# Determination of the biaxial strain in the (0001) plane at which TiTaAl2 (P3m1) attains a specified volume per atom

The biaxial strain in the (0001) plane at which the volume per atom of TiTaAl2 (P3m1) reaches 17.45 Å³, within 0.06 Å³, is sought. It is determined by calculations with PBE in VASP 6.6.1. Runs are limited to the following settings: -2.4, -1.2, 0, +1.2 and +2.4 %.

At 0 %, a value of 17.16 Å³ is obtained. Because stretching a crystal usually gives it more volume, a value that is too low indicates on which side the search should continue. Accordingly, +2.4 % is tried next, and 17.76 Å³ is obtained. From a straight line through the two latest points, the target is expected at about +1.2 %. A run at +1.2 %, the nearest possible setting, gives 17.46 Å³. With this result inside the tolerance, the search is complete after three runs.